We looked for the volume per atom that brings the pressure of HgSb (zinc blende) to 0.1 GPa (tolerance 0.2 GPa), calculating with PBEsol in VASP. Only 31.502, 32.158, 32.814, 33.471 and 34.127 Å³ can be used as settings for the runs.

At 32.158 Å³ the result is 1.0 GPa. The value so far is too high. Since a smaller volume means a higher pressure, the next run uses 32.814 Å³, which gives 0.0 GPa.

That is within the tolerance of the target, so the search stops here. An interpolation puts exactly 0.1 GPa at about 32.748 Å³.